To find which of 9 crystals of space group Cmc2_1 that contain sulfur has a density of 4.6 g/cm³, within 0.1 g/cm³, we run PET-OMat-S+D3(BJ) calculations in UPET 0.3.1 on one candidate at a time. For guidance we use the mean atomic mass, which is known for all candidates:

```
candidate  mean atomic mass (u)
ZnCd2S3                    64.4
CdHg2S3                   101.6
Cd2HgS3                    86.9
Zn2CdS3                    56.6
Na2Se2S                    47.2
Na2S3                      28.4
In2S3                      65.2
ScHS2                      27.5
GaInS3                     56.1
```

Among crystals of space group Cmc2_1 that contain sulfur, a higher mean atomic mass mostly goes with a higher density, according to earlier results. This helps us choose.

Starting with GaInS3, we get a density of 4.2 g/cm³. Too low. We pick a crystal with a higher mean atomic mass, ZnCd2S3 (64.4 u), and get 4.6 g/cm³. That is close enough to the target of 4.6 g/cm³, so this crystal is the answer.